Runs with PBEsol in SIESTA are used to find the biaxial strain in the (110) plane at which Mg2NF (I4_1/amd) reaches a mean nearest-neighbour distance of 2.134 Å. A deviation of up to 0.002 Å is accepted. We can run at -2, -1, 0, +1 and +2 %. No other settings are possible.

The search begins with a run at 0 %, which gives 2.144 Å.

So far the result is too high. Since stretching a crystal usually moves its atoms apart, the next run uses -1 %. The result is 2.134 Å.

The result lies within the tolerance. No further runs are needed.